# Crystals that contain indium selected by their transverse speed of sound

The aim is to find, among 12 crystals that contain indium, a crystal with a transverse speed of sound of 2.350 km/s, allowing 0.030 km/s. Calculations with PET-OMAD-S in UPET are done for one candidate after another. The following table gives the mean atomic mass, already available for all candidates.

```
candidate           mean atomic mass (u)
In3SbAs2 (P3m1)                    102.7
GaIn4Sb5 (Imm2)                    113.8
InCdPS (R3m)                        72.6
InAgTeSe (P1)                      107.3
AlIn3Sb3As (Amm2)                  101.5
Ga3In3Sb2AsP3 (Cm)                  80.4
Al3Ga2InSb6 (P1)                    88.8
Al2GaIn2Sb4As (C2)                  91.5
Lu3InN (Pm-3m)                     130.7
AgInTe2 (R-3m)                     119.5
AlIn2P3 (P3m1)                      58.3
In5As2P2N (R3m)                     80.0
```

Within crystals that contain indium, earlier results link a higher mean atomic mass to a lower transverse speed of sound in most cases, which offers a guide for the search.

The first candidate is AlIn2P3, and its transverse speed of sound comes out as 2.847 km/s.

This is too high, so a crystal with a higher mean atomic mass is chosen next: Al2GaIn2Sb4As, with a mean atomic mass of 91.5 u. It gives 2.180 km/s.

The last two results, joined by a straight line, point to a mean atomic mass of about 83.0 u. We take Ga3In3Sb2AsP3, whose mean atomic mass of 80.4 u is closest, and obtain 2.338 km/s.

The search thus ends with this crystal, which matches the target of 2.350 km/s within the tolerance. In total it took three runs.